Controlling the Fermi velocity of YCu (CsCl type) with the pressure

For YCu (CsCl type), we look for the pressure that brings the Fermi velocity to 5.90 ×10⁵ m/s, allowing a tolerance of 0.01 ×10⁵ m/s. Each run is a PBE calculation in Elk. We take the crystal structures as relaxed earlier with PBEsol. Calculations can be run only at the settings 0, 1, 2, 3 and 4 GPa.

The first run, at 0 GPa, gives 5.87 ×10⁵ m/s. Since the first run sat at an extreme setting and gave too low a value, only one direction is left to search. The next run used 1 GPa. It gave 5.90 ×10⁵ m/s. This value is close enough to the target, so the search is finished.